**Adjusting the pressure to obtain a chosen lattice parameter c for In2CdGeO6 (P-6m2)**

The aim is to find the pressure at which the lattice parameter c of In2CdGeO6 (P-6m2) reaches 12.9269 Å, within 0.0500 Å. Calculations with MACE-MPA-0 in MACE 0.3.16 are used to answer this. Runs can be performed at 0, 2.5, 5, 7.5 and 10 GPa, and at no settings in between.

The search begins at 7.5 GPa, with a result of 12.1256 Å.

At this point the result is too low. It is known that pressure usually shortens the lattice parameters. This points the search toward 2.5 GPa, where the value is 12.5369 Å.

A straight line through the last two runs reaches the target at about -2.2 GPa. The nearest available setting is 0 GPa, which gives 12.8935 Å.

Since this falls within the tolerance, the search is finished.